At which biaxial strain in the (10-10) plane does the in-plane stress of Co2NiRuSi8 (R3m) reach -3.7 GPa, within 0.4 GPa? Calculations with PET-OMat-S in UPET answer this. Runs are possible only at -2, -1, +1 and +2 %.

The calculation at +1 % comes first. It gives 1.8 GPa. At this point the value is too high. The next setting follows from a known fact: more stretching needs more tensile stress. So we take -2 %. This gives -3.8 GPa. That is close enough. The search took two runs. To hit -3.7 GPa exactly, interpolation suggests a setting of about -1.95 %.